### Searching among crystals that contain potassium for a chosen maximum zone-centre phonon frequency without LO shift

Here we search 11 crystals that contain potassium for a maximum zone-centre phonon frequency without LO shift of 763.7 cm⁻¹, allowing 20.0 cm⁻¹. The calculations use PET-OMat-S in UPET 0.3.1 and treat one candidate at a time.

From earlier calculations, the bulk modulus of each candidate is already known. The values are listed below.

| candidate | bulk modulus (GPa) |
|---|---|
| KHf2BiO6 (Amm2) | 136 |
| K2NbSbO6 (P4/mmm) | 153 |
| K3VBi2O9 (P4/mmm) | 73 |
| KNdMgHg (F-43m) | 26 |
| K2LiFeH6 (P4/mmm) | 29 |
| KGdCr2O6 (P4/mmm) | 155 |
| K3BaSe2I (P4/mmm) | 19 |
| KLaAl8 (C2/m) | 56 |
| K2TaSbO6 (P4/mmm) | 161 |
| KMgSb (P4/nmm) | 22 |
| K4As3 (Cmcm) | 16 |

The choice is guided by what earlier results show for crystals that contain potassium. Within this group, a higher bulk modulus mostly comes with a higher maximum zone-centre phonon frequency without LO shift.

1. We start the search with KGdCr2O6 and obtain 603.2 cm⁻¹.
2. This is too low, so we turn to a crystal with a higher bulk modulus: K2TaSbO6, whose bulk modulus is 161 GPa. It gives 766.7 cm⁻¹.

Since this falls within the tolerance, this crystal is the answer, found after two runs.